## Control of the transverse strain of Y2SeO2 (P-3m1) by the strain along [0001] under uniaxial stress

We ask at which strain along [0001] under uniaxial stress the transverse strain of Y2SeO2 (P-3m1) reaches 0.57 % within 0.05 %, and answer this with PBEsol calculations in SIESTA 5.4.2. We compute this quantity only at -2, -1, +1 and +2 %.

The first run, at +1 %, gives −0.25 %. Because a crystal that is stretched in one direction usually shrinks across it and the present value is too low, we choose −2 % as the next setting. It gives 0.55 %. This result lies within the tolerance, and the search ends.